## Finding the strain along [11-20] under uniaxial stress that gives RbAlSiO4 (P6_3) a set volume per atom

CP2K calculations with PBE guide the search. The target is a volume per atom of 15.79 Å³ for RbAlSiO4 (P6_3), within 0.03 Å³. We vary the strain along [11-20] under uniaxial stress. We restrict the search to the settings we can compute, which are -3, -1.5, 0, +1.5 and +3 %.

Run one uses 0 % and yields 15.65 Å³. Here stretching a crystal usually gives it more volume. Our result is too low, so +1.5 % is the sensible next step. It yields 15.80 Å³.

The search ends here. +1.5 % gives 15.80 Å³, which meets the target of 15.79 Å³. We interpolate between the runs. Exactly 15.79 Å³ comes at about +1.40 %.